Search among 14 crystals of three elements for an effective electron mass of 0.154 mₑ (tolerance 0.030 mₑ). Each candidate run separately, PW91 in ABINIT. Structures relaxed beforehand with PBEsol. Candidates with their band gap, as calculated before:

| candidate | band gap (eV) |
|---|---|
| Al3GaSb4 (P3m1) | 0.4 |
| K5CuSe3 (P-62m) | 0.7 |
| Si3Ge3N8 (R3) | 3.1 |
| ZrHf3O8 (P-42m) | 4.4 |
| ZrHfO4 (P-4m2) | 4.3 |
| SnSiO4 (F-43m) | 2.9 |
| TiSiO4 (F-43m) | 4.2 |
| AlInO3 (R3c) | 2.5 |
| Li2AgCl3 (Immm) | 2.6 |
| ZrSO (P4/nmm) | 0.7 |
| Li2Si2O5 (Ccc2) | 5.3 |
| K5AgSe3 (P-62m) | 1.1 |
| ScIn2N3 (P3m1) | 0.8 |
| Si5SnC6 (P3m1) | 0.7 |

Among crystals of three elements, those with a larger band gap have mostly had a larger effective electron mass in earlier results, so the search uses band gap as a guide.

1. Li2AgCl3 first. Result 0.437 mₑ.
2. Too high, so the search moves to a smaller band gap. K5AgSe3, with 1.1 eV, gives 0.267 mₑ.
3. Above target. The next candidate, ScIn2N3, has a smaller band gap of 0.8 eV and returns 0.141 mₑ.

This is the crystal sought. Search closed.